The biaxial strain in the (0001) plane at which Mo2TeSe3 (P3m1) has an effective electron mass of 0.68 mₑ (tolerance 0.01 mₑ) is determined from a series of PBE+D2 calculations with ABINIT 10.8.3. The calculations used structures previously relaxed with PBE+D3(BJ). Calculations are available only at -2.4, -1.2, 0 and +2.4 %.

The first run, at -1.2 %, gives 0.48 mₑ. Too low, and with a single point the direction is undetermined. A second run at +2.4 % yields 0.68 mₑ. This meets the target within the tolerance. No further runs were made.